### Pressure needed for the target mean nearest-neighbour distance of CaSnO3 (R3m)

Goal: the pressure at which the mean nearest-neighbour distance of CaSnO3 (R3m) reaches 2.0286 Å, within 0.0020 Å. Calculations with LDA in Quantum ESPRESSO answer this. The available settings are limited to 0, 4, 8 and 16 GPa.

Run 1 at 0 GPa gives 2.0638 Å.

The value so far is too high. Since pressure usually brings the atoms closer together, the next run used 4 GPa, which gave 2.0536 Å.

A straight line through the last two runs reaches the target at about 13.8 GPa. The nearest available setting, 16 GPa, gives 2.0287 Å.

The result meets the target of 2.0286 Å within tolerance, and the search is complete.